For Y3Sc2InN6 (P2/m), which strain along [100] under uniaxial stress gives a minimum direct gap of 0.55 eV, within 0.01 eV? I find out by running PBE calculations in CP2K. Keep in mind that the calculations cover just -1.5, -0.75, 0, +0.75 and +1.5 %. Values in between were not computed.

At 0 %, the first result is 0.59 eV. This is too high, and one run does not tell me which way to go. So I make a second run at −1.5 %, which gives 0.52 eV. Drawing a straight line through the last two results, I expect the target near −0.86 %. I run the closest available setting, −0.75 %, and get 0.55 eV. That is within the tolerance, which ends the search.

Here are all of these runs in one table, in the order I carried them out.

```
strain (%)  minimum direct gap (eV)
0                              0.59
−1.5                           0.52
−0.75                          0.55
```